Task: determine the biaxial strain in its plane for which the band gap of Al2SeS (single layer) equals 1.808 eV to within 0.009 eV, using LDA calculations in CP2K. We may carry out runs at 0, +1, +2 and +3 % and at no intermediate or additional settings.

A first calculation at +2 % yields 1.869 eV. Too high, but the direction cannot be judged from one point. A second run at 0 % gives 1.989 eV. A straight line through the two latest results meets the target near +3.0 %, so the next run is at +3 %: 1.806 eV. This falls within the tolerance, which ends the search.

The table below lists every run described above, in the order in which it was carried out.

| strain (%) | band gap (eV) |
|---|---|
| 2 | 1.869 |
| 0 | 1.989 |
| 3 | 1.806 |